### Finding the right biaxial strain in the (0001) plane for a target volume per atom in GaInN2 (P3m1)

For GaInN2 (P3m1), I searched for the biaxial strain in the (0001) plane that sets its volume per atom to 13.034 Å³, within 0.030 Å³, using LDA in SIESTA. The settings available to me were limited to -3, -2, -1 and 0 %.

My first run, at 0 %, gives 13.223 Å³.

So far the value was too high. It is well established that stretching a crystal usually gives it more volume, so the next setting to try was -2 %, and it gave 12.849 Å³.

Drawing a straight line through the last two results, I expect the target near -1.0 %. I ran the closest available setting, -1 %, and got 13.036 Å³.

That meets the target: at -1 %, the value is 13.036 Å³, after three runs in total.